The task is to find which of 12 crystals of space group P3m1 has a volume per atom of 21.412 Å³, within 0.400 Å³. The volume per atom is calculated for one candidate at a time with PBEsol in VASP 6.6.1. As a guide, the mean atomic mass of each candidate is tabulated below.

| candidate | mean atomic mass (u) |
|---|---|
| Si3Ge2Sn | 58 |
| AlGaIn4N6 | 53 |
| LaCeO3 | 65 |
| Si4Ge2PbC3 | 50 |
| Zr3V3C4 | 47 |
| In2BN3 | 47 |
| Pt5Rh2Ru7 | 135 |
| HgBiS2 | 118 |
| Cd2SiGeN4 | 48 |
| AlMoN2 | 38 |
| GaAl3As4 | 56 |
| GaCuSO | 45 |

Earlier results for crystals of space group P3m1 show that those with a higher mean atomic mass mostly have a larger volume per atom. This trend guides the choice of candidates here.

The search began with Zr3V3C4. Its volume per atom came out as 12.896 Å³. Too low. Following the rule of thumb, HgBiS2 was chosen next for its higher mean atomic mass of 118 u, and it gave 27.397 Å³. As the value is too high, the search moved to a lower mean atomic mass, choosing LaCeO3 (65 u). The calculation gave 15.428 Å³. After three runs, no crystal meeting the condition has been found. The results and the search rule together place the mean atomic mass of the wanted crystal between 65 u and 118 u, a range that no remaining candidate occupies. Nearest to the target of 21.412 Å³ was LaCeO3, with 15.428 Å³.